## Tuning the strain normal to the plane of KBiF6 (P4_2/mcm) by biaxial strain in the (110) plane

At which biaxial strain in the (110) plane the strain normal to the plane of KBiF6 (P4_2/mcm) reaches 1.17 %, within 0.20 %, is determined below by a series of PET-MAD-S 1.6 calculations in UPET. The available runs are restricted to the settings -3, -1.5, +1.5 and +3 %.

Starting at -3 %, the calculation returns 2.22 %. As the current value is too high and a crystal that is stretched in a plane usually gets thinner across it, the search moves to -1.5 %. The result there is 1.10 %. The result agrees with the target of 1.17 % within the tolerance, so no further run is needed.